We search 12 crystals of space group P-3m1 for a density of 5.97 g/cm³ within 0.20 g/cm³, running PET-OMAD-S+D3(BJ) in UPET on one candidate after another.

Each candidate's mean atomic mass is already known and appears below.

| candidate | mean atomic mass (u) |
|---|---|
| Cs2PdC2 | 79 |
| Rb2PdC2 | 60 |
| MoTeS | 85 |
| Li2InRhO4 | 37 |
| K2PdC2 | 42 |
| BaNa2S2 | 49 |
| Mo2Se3S | 77 |
| Sc2Ga3InN6 | 41 |
| LiGaS2 | 35 |
| CaMg2Sb2 | 66 |
| La2SO2 | 68 |
| BaAg2S2 | 83 |

The choice draws on earlier results for crystals of space group P-3m1: where the mean atomic mass is higher, the density is mostly higher as well.

First, MoTeS yields 7.29 g/cm³. That is too high, so the next candidate has a lower mean atomic mass: La2SO2, at 68 u. It gives 5.99 g/cm³. This crystal fits the target of 5.97 g/cm³, and the search stops here.